## BiTeS (C2/m): setting the in-plane stress by changing the biaxial strain in the (001) plane

For BiTeS (C2/m), the biaxial strain in the (001) plane is changed until the in-plane stress is 0.636 GPa, within 0.090 GPa. All runs are done with PET-OMAD-S in UPET. Only the values -2, -1, +1 and +2 % can be sampled in the calculations.

The search begins at -2 %, which gives -1.179 GPa.

The last value was too low. It is known that more stretching needs more tensile stress. This points to -1 % as the next setting. The run gave -0.564 GPa.

The last two runs, joined by a straight line, point to about +1.0 %. At +1 %, the nearest available setting, the result is 0.313 GPa.

A straight line through the last two runs reaches the target at about +1.7 %. The nearest available setting is +2 %, which gives 0.617 GPa.

The result is within the tolerance, so the search stops. In total we made four runs.